### Looking for the right longitudinal speed of sound among crystals of space group Pm-3m

Which of 12 crystals of space group Pm-3m has a longitudinal speed of sound of 7.18 km/s, within 0.20 km/s? To find out, we calculate the longitudinal speed of sound with MACE-MPA-0 in MACE 0.3.16, one candidate at a time.

To guide the search, the mean atomic mass of each candidate is listed below:

<table>
<tr><th>candidate</th><th>mean atomic mass (u)</th></tr>
<tr><td>Ta4Si3C</td><td>103</td></tr>
<tr><td>Ba3GeS4</td><td>77</td></tr>
<tr><td>Li4I3Br</td><td>61</td></tr>
<tr><td>CdPb3S4</td><td>108</td></tr>
<tr><td>HfIn3N4</td><td>72</td></tr>
<tr><td>Ti3AlC</td><td>37</td></tr>
<tr><td>Ti3AuC</td><td>71</td></tr>
<tr><td>MnCd3O4</td><td>57</td></tr>
<tr><td>AlIn3Se4</td><td>86</td></tr>
<tr><td>Li8Se3S</td><td>27</td></tr>
<tr><td>AlCo3C</td><td>43</td></tr>
<tr><td>Ce3ZrO8</td><td>53</td></tr>
</table>

Past results for crystals of space group Pm-3m point the way, since a higher mean atomic mass in these crystals has mostly come with a lower longitudinal speed of sound.

Ta4Si3C goes first, and its longitudinal speed of sound comes out at 5.32 km/s. The value lies below the target. A crystal with a lower mean atomic mass should help, so HfIn3N4 (72 u) is next, giving 5.22 km/s. Contrary to the rule of thumb, HfIn3N4 takes us further from the target. The mean atomic mass is clearly not the whole story, but the search continues. Since the value falls short, we look for a lower mean atomic mass and choose Ti3AlC, with 37 u. Its result is 8.04 km/s. That is too high, so the next pick has a higher mean atomic mass: Ce3ZrO8, at 53 u. It gives 6.35 km/s. A linear estimate from the last two results points to a mean atomic mass near 45 u. Of those still untested, AlCo3C is closest at 43 u, and it comes out at 7.09 km/s. That matches the target of 7.18 km/s, so this crystal is the one the search was after.